At which share of S replaced by Te does the gap between filled and empty levels of AsS2 (P2_1) come to 1.216 eV, within 0.007 eV? Calculations with r2SCAN+D3(BJ), run in VASP 6.6.1, are used to answer this. Structures were relaxed beforehand with rVV10, not with the method used here. Only the settings 0, 2.08, 3.12 and 6.25 % can be used for runs.

The search begins at 0 %, which gives 1.375 eV. The result from the first run, made at one end of the settings, is too high. The search is thus confined to one side, and 2.08 % follows. The value obtained is 1.239 eV.

The last step went the right way, but not far enough. Further on, 3.12 % gives 1.204 eV. The search ends without a match. Between 2.08 % and 3.12 %, which are adjacent settings, the target of 1.216 eV is crossed, but neither result is within the tolerance. Closest: 3.12 %, giving 1.204 eV. By linear interpolation, the target would be reached at about 2.8 %.